Calculations with Quantum ESPRESSO 7.5 at the PBE level are used to find the biaxial strain in the (001) plane at which Ge4Se5S3 (C2) has a volume per atom of 27.55 Å³ ± 0.10 Å³. No runs are provided outside the set -2, -1, 0, +1 and +2 %.

Starting value: 28.08 Å³ at 0 %. The current value is too high. Since stretching a crystal usually gives it more volume, the next setting is -1 %, which gives 27.59 Å³. This value meets the target within the tolerance, and the search is finished after two runs.